Which of 9 crystals of space group I-43d has a formation energy of -0.77 eV/atom, within 0.05 eV/atom? To answer this, the candidates are calculated one at a time with PBE in VASP. The table below lists the volume per atom of each candidate. These values come from earlier calculations.

| candidate | volume per atom (Å³) |
|---|---|
| Lu3Co3Bi4 | 22.30 |
| Si3P4 | 18.85 |
| Si3As4 | 21.70 |
| Er3Ni3Sb4 | 21.00 |
| Nd3Co3Bi4 | 24.20 |
| Si3Sb4O12 | 15.00 |
| Si3N4 | 9.75 |
| Lu3V3Sb4 | 25.08 |
| Si3Sb4 | 27.39 |

For crystals of space group I-43d, a larger volume per atom mostly goes with a higher formation energy. The search uses this as a guide.

1. The first calculation is for Nd3Co3Bi4. Its formation energy is -0.37 eV/atom.
2. Since this is too high, Er3Ni3Sb4 is chosen next. Its volume per atom, 21.00 Å³, is smaller. It gives -0.79 eV/atom.

That matches the target. No further crystal needs to be checked.